The question is which of 11 single layers that contain iodine has a band gap of 1.409 eV, within 0.090 eV. The band gap was calculated for one candidate at a time, with PBE in CP2K 2026.2. For each candidate, the mean nearest-neighbour distance from earlier calculations is as follows.

| candidate | mean nearest-neighbour distance (Å) |
|---|---|
| NaGaI4 | 2.876 |
| VIBrO | 2.161 |
| NaScI4 | 2.943 |
| TaIBrO | 2.339 |
| BaSrI2F2 | 2.892 |
| NbSeSI2 | 2.575 |
| LuBiI6 | 3.021 |
| NbIBrO | 2.291 |
| In2ICl | 3.028 |
| NaAlI4 | 2.843 |
| Y2C2IBr | 2.218 |

Among single layers that contain iodine, a larger mean nearest-neighbour distance has generally gone together with a larger band gap in earlier results. The selection here is guided accordingly.

Starting with In2ICl, the result is 2.023 eV. Since the result is above the target, I chose a crystal with a smaller mean nearest-neighbour distance, namely NaAlI4 (2.843 Å), which gave 1.836 eV. Draw a straight line through the last two points. It reaches the target at a mean nearest-neighbour distance of roughly 2.421 Å. TaIBrO, at 2.339 Å, is the closest match left. It gives 0.938 eV. A linear estimate from the last two results points to a mean nearest-neighbour distance near 2.603 Å. The closest remaining candidate is NbSeSI2, at 2.575 Å, which gives 1.396 eV. With this result, the crystal sought has been found, after four runs.